At what share of Pt replaced by Ru does Pt (fcc) reach a Young's modulus of 316.73 GPa, to within 20.00 GPa? Calculations with PET-OMAD-S in UPET can settle this. You can't pick an arbitrary value here. Runs are possible only at 0, 25, 50, 75 and 100 %.

At 100 % the result is 507.99 GPa. Too high on the first try, and that try was already at one end of the range. So the remaining candidates all lie on one side, and the next run uses 50 %, giving 413.34 GPa. The direction was right, but the change was too small. Going further, to 25 %, gives 302.85 GPa. That is within the tolerance, so the search stops here. Interpolated between the runs, the setting for exactly 316.73 GPa is about 28.1 %.